# Tuning the band gap of WS2 (P6_3/mmc) by changing the biaxial strain in the (0001) plane

Suppose we need the band gap of WS2 (P6_3/mmc) to be 0.796 eV, to within 0.005 eV. At which biaxial strain in the (0001) plane does that happen? Calculations with LDA (VWN) in FLEUR MaX-R8.1 can tell us. One detail to keep in mind is that the crystal structures were relaxed with PBE+D3(BJ) before these calculations were made. For this question, the allowed settings are -1.5, 0, +1.5 and +3 %. A run at any other setting is not possible.

The first calculation, at 0 %, gives 0.809 eV. Since the result is too high and a single run cannot show the direction, we try -1.5 % next, which gives 0.835 eV.

The last step went the wrong way, so the next run is on the other side, at +1.5 %. It gives 0.797 eV. This result is close enough to the target of 0.796 eV, and the search stops here after three runs.